## Matching a set effective electron mass within crystals that contain oxygen

We look among 9 crystals that contain oxygen for one whose effective electron mass is 0.22 mₑ, to within 0.02 mₑ. Each candidate is calculated separately with PBEsol in ABINIT. Earlier calculations give the band gap for each candidate, as follows.

```
candidate,structure,band gap (eV)
Ga4GeO8,C2/m,2.24
LaLuAl2O6,Imm2,4.40
Zr3GeO8,P-4m2,1.12
SrTiO3,P4mm,1.89
Ga3InO6,Cm,1.85
Ba2SrZrTi2O9,P-3m1,2.16
HfSiGe2O8,Immm,2.37
Mg2HfTiO6,Fm-3m,1.20
MgTiO3,R32,2.83
```

In earlier results for crystals that contain oxygen, band gap and effective electron mass mostly rise together: a larger band gap, a larger effective electron mass. That tells us where to look.

First candidate: Ga4GeO8. Its effective electron mass comes out at 0.26 mₑ. Too high. So next a crystal with a smaller band gap: Ba2SrZrTi2O9, whose band gap is 2.16 eV. It gives 0.58 mₑ. Ba2SrZrTi2O9 went the wrong way, against the rule of thumb. The band gap does not decide everything. We continue. Since that is too high, we pick a crystal with a smaller band gap, namely Ga3InO6 at 1.85 eV. It gives 0.22 mₑ. This is the crystal that was sought, with a value matching 0.22 mₑ.